# Screening crystals of space group P3m1 for a target minimum direct gap

Among 12 crystals of space group P3m1, I'm looking for one whose minimum direct gap comes to 0.30 eV, within 0.07 eV. Method: rVV10 in Quantum ESPRESSO, one candidate per run. We already have the volume per atom for all candidates from earlier calculations:

```
candidate,volume per atom (Å³)
HgPbS2,31.3
W2Te3Se,25.2
AlGa2As3,24.1
ScGe2SbSe5,25.1
SiC3,8.3
HgPbSe2,35.3
Zr2SeS3,23.7
BaAlSiH,21.5
Sn2SeS3,24.2
HgPbTe2,42.3
AlGa2N3,11.6
Al4TeSeS2,25.4
```

Past results on crystals of space group P3m1 point one way. A larger volume per atom usually comes with a smaller minimum direct gap, and that helps decide what to try.

HgPbS2 goes first and comes out at 0.73 eV.

Too high. Going to a larger volume per atom, I picked HgPbSe2 (35.3 Å³), which gives 0.44 eV.

The result is above the target, so the next candidate should have a larger volume per atom. HgPbTe2 has 42.3 Å³ and comes out at 0.34 eV.

This crystal fits the target of 0.30 eV. The search ends here.